I looked for the pressure at which the density of NiCu (P3m1) reaches 9.37 g/cm³, within 0.02 g/cm³, by calculating it with PBEsol in VASP. Only 0, 2, 4 and 8 GPa can be used as settings.

A first run at 2 GPa results in 9.47 g/cm³.

The value so far is too high. Since pressure raises the density, I moved to 0 GPa, which gave 9.37 g/cm³. The value is within the tolerance, so the search was complete after two runs.